Among 9 crystals of three elements, one with an estimated Vickers hardness of 6.00 GPa, within 0.30 GPa, is sought. Candidates are calculated one at a time with r2SCAN+SOC in the unnamed plane-wave code. Earlier calculations supply the volume per atom of the candidates, which the table below collects.

| candidate | volume per atom (Å³) |
|---|---|
| Ga4PN3 (P-43m) | 13.36 |
| Al4PN3 (P-43m) | 12.60 |
| Ga3In2As5 (C2) | 24.88 |
| In4PN3 (P-43m) | 17.82 |
| Ga3In2Sb5 (C2) | 31.26 |
| AlIn3N4 (Pm) | 14.15 |
| Ga7Sb3P4 (R3) | 23.54 |
| GaIn3N4 (Pm) | 14.45 |
| Ga7Sb3As4 (R3) | 25.19 |

In crystals of three elements, as earlier results show, the estimated Vickers hardness mostly falls as the volume per atom rises, being lower where the volume per atom is larger, and the choice follows this.

The search starts with AlIn3N4, which gives 10.37 GPa. Too high. Moving to a larger volume per atom, the next candidate is Ga7Sb3P4 (23.54 Å³), which gives 6.98 GPa. Drawn through the last two results, a straight line meets the target at a volume per atom of about 26.25 Å³. Nearest among those left is Ga7Sb3As4, at 25.19 Å³. It yields 6.22 GPa. This crystal matches the target, and the search ends here.